This section determines, by PET-OMat-S calculations in UPET, the biaxial strain in the (001) plane for which the volume per atom of FeNi3Pt (I4mm) is 12.01 Å³, within 0.02 Å³. The setting can take only the values -2, -1, 0, +1 and +2 %, and no others are available for calculation.

At 0 %, the first run yields 12.09 Å³.

At this stage the result was too high. It is known that stretching a crystal usually gives it more volume. Accordingly, the search moved to -1 %, where the calculated value was 12.00 Å³. This result lies within the tolerance, and the search ended.